Screening crystals that contain hafnium for a chosen formation energy

The question is which of 12 crystals that contain hafnium has a formation energy of -1.163 eV/atom within 0.100 eV/atom. To answer it, we calculate the formation energy with PBEsol in SIESTA, taking the candidates one by one.

The following table summarises the mean nearest-neighbour distance for all candidates, as obtained in earlier calculations.

```
candidate                  mean nearest-neighbour distance (Å)
HfTiSiGe (Pmmm)                                         2.6678
HfAlAu2 (Heusler)                                       2.8263
Sr2HfNbO6 (P4/mmm)                                      2.1902
HfTa2MoC4 (R3m)                                         2.2180
Hf2InCuO6 (R3)                                          2.0393
SrHfO3 (cubic perovskite)                               2.2193
HfTaSiC (R3m)                                           2.3314
Hf2Au (I4/mmm)                                          2.9389
HfMo3N4 (C2/m)                                          2.1706
HfTi3Si4 (Pmm2)                                         2.6261
Zr3HfRu2N6 (P-3m1)                                      2.1724
HfAu4S4 (I-42m)                                         2.4854
```

For crystals that contain hafnium, earlier results suggest that the mean nearest-neighbour distance and the formation energy tend to rise together: a larger mean nearest-neighbour distance mostly comes with a higher formation energy. This helps us choose among the candidates.

Our first choice is Hf2Au, for which we obtain -0.462 eV/atom.

Since the result is too high, HfAlAu2 comes next. Its mean nearest-neighbour distance of 2.8263 Å is smaller. The calculation gives -0.559 eV/atom.

By a linear estimate from the last two results, the target should lie at a mean nearest-neighbour distance of about 2.1252 Å. The candidate left that comes nearest is HfMo3N4, with 2.1706 Å, and its result is -1.104 eV/atom.

With this result inside the tolerance, we have found the crystal we were looking for.